I search 12 films that contain beryllium for a surface energy of 2.30 J/m², within 0.08 J/m². Each candidate gets its own PBE calculation in GPAW 26.7.0. The table below lists the mean nearest-neighbour distance of each candidate from earlier calculations.

```
candidate	crystal structure	film	mean nearest-neighbour distance (Å)
BeGeAsP(11-20)	R3m	7.6 Å	2.23
BeSe(110)	zinc blende	20.1 Å	2.22
BeCo(110)	CsCl type	11.0 Å	2.23
BeSnAs2(11-20)	R3m	4.0 Å	2.32
BeSiN2(110)	I-42d	5.8 Å	1.68
LiBeAs(100)	P4/nmm	11.3 Å	2.39
LiBeP(100)	P4/nmm	7.2 Å	2.26
Be2Cd2TeS3(11-20)	P3m1	9.8 Å	2.29
Be2B(111)	antifluorite	10.6 Å	1.95
K4BeAsP(11-20)	R3m	11.3 Å	2.70
LiBe2GePb(100)	P4/nmm	5.9 Å	2.42
BeGeAs2(11-20)	R3m	5.8 Å	2.30
```

The choice follows a trend from earlier results for films that contain beryllium: a larger mean nearest-neighbour distance mostly comes with a lower surface energy.

My first calculation is for Be2Cd2TeS3(11-20) and gives -0.22 J/m².

That is too low, so I take a crystal with a smaller mean nearest-neighbour distance next: BeSiN2(110), whose mean nearest-neighbour distance is 1.68 Å. It gives 2.35 J/m².

It falls within the tolerance, so this crystal is the one, found after two runs.